**Finding the biaxial strain in the (001) plane that gives SiGeO4 (P-42_1m) a set band gap**

The band gap of SiGeO4 (P-42_1m) depends on the biaxial strain in the (001) plane. We look for the setting that gives 3.608 eV, within 0.010 eV. Each run uses SCAN in VASP 6.6.1. We restrict the search to the settings we can compute, which are -0.8, 0, +0.8 and +1.6 %.

Run one uses 0 % and yields 3.713 eV. Too high. To find the direction we need a second point. At +0.8 % the result is 3.615 eV. The result is within the tolerance, so no further run is needed.